# Choosing one of the films that contain yttrium by its ionisation energy

The question here was which of the 11 films that contain yttrium reaches an ionisation energy of 3.568 eV to within 0.100 eV. I used PBEsol in VASP and calculated the candidates one after the other.

The table below lists the band gap of each candidate, taken from earlier calculations.

| candidate | crystal structure | film | band gap (eV) |
|---|---|---|---|
| Y2ScAlN4(11-20) | – | 8 Å, Al at the surface | 1.50 |
| Y2AlGaN4(010) | Cm | 3.5 Å | 1.77 |
| YSc2In3N6(100) | C2/m | 20.9 Å | 1.43 |
| LiYO2(010) | P2_1/c | 6.1 Å | 2.88 |
| YCuO2(11-20) | R-3m | 3.5 Å | 2.45 |
| YNbO4(001) | P2/c | 5.3 Å | 4.10 |
| YScInN3(11-20) | P3m1 | 10.0 Å | 0.98 |
| YGaO3(001) | C2/m | 18.1 Å | 1.64 |
| Y2Al5In3N10(11-20) | – | 8 Å, Y at the surface | 1.46 |
| YSc2InN4(100) | I-4m2 | 9.2 Å | 0.99 |
| YSc4N5(100) | I4/m | 7.2 Å | 0.58 |

My choice was guided by a trend in earlier results for films that contain yttrium: those with a larger band gap mostly also have a higher ionisation energy.

I began the search with Y2AlGaN4(010) and obtained 3.824 eV.

To bring the result down, I went to YGaO3(001), which has a smaller band gap (1.64 eV). Its result was 6.692 eV.

The result for YGaO3(001) moved away from the target, against the rule of thumb, so the band gap is clearly not all that matters. I continued the search anyway. Since the result was above the target, I moved to a smaller band gap and tried YSc4N5(100) (0.58 eV), which gave 3.530 eV.

This crystal matches the target of 3.568 eV within the tolerance, which ended my search.